## Transverse speed of sound across crystals of three elements: search for a target value

Among 14 crystals of three elements, we look for a transverse speed of sound of 5.12 km/s, to within 0.10 km/s, running PET-OMAD-S in UPET 0.3.1 for one candidate after another. The volume per atom of each candidate is known from earlier calculations, as listed below.

| candidate | structure | volume per atom (Å³) |
|---|---|---|
| Ca2GaIn | Amm2 | 27.1 |
| WMoS6 | P4/mmm | 24.9 |
| Zr2HfN3 | P-6m2 | 11.6 |
| VMo4Si10 | I4/mmm | 13.1 |
| HfMoSi4 | Cmme | 14.6 |
| Zn2CdSe3 | I-4m2 | 24.2 |
| Ge4SnC | I-4m2 | 20.3 |
| ZrHfN2 | P-6m2 | 11.5 |
| Cd3SeS2 | Imm2 | 25.8 |
| HfAlAu | half-Heusler | 20.1 |
| Hf3MoN4 | P-6m2 | 10.9 |
| YSc4N5 | R-3m | 11.8 |
| MgNi3B | Pm-3m | 11.1 |
| AlAgTe2 | I-42d | 30.0 |

The choice is guided by earlier results for crystals of three elements: where the volume per atom is larger, the transverse speed of sound is mostly lower. With WMoS6 as the starting point, the result is 2.94 km/s. Too low. Turning to a smaller volume per atom, the next candidate is YSc4N5 (11.8 Å³), which gives 5.68 km/s. Linear estimate: a volume per atom near 14.5 Å³. The closest remaining candidate is HfMoSi4 at 14.6 Å³, which yields 3.58 km/s. From the last two results, a straight line points to a volume per atom near 12.5 Å³. Running VMo4Si10, at 13.1 Å³, gives 5.08 km/s. VMo4Si10 meets the target of 5.12 km/s with 5.08 km/s, after four runs.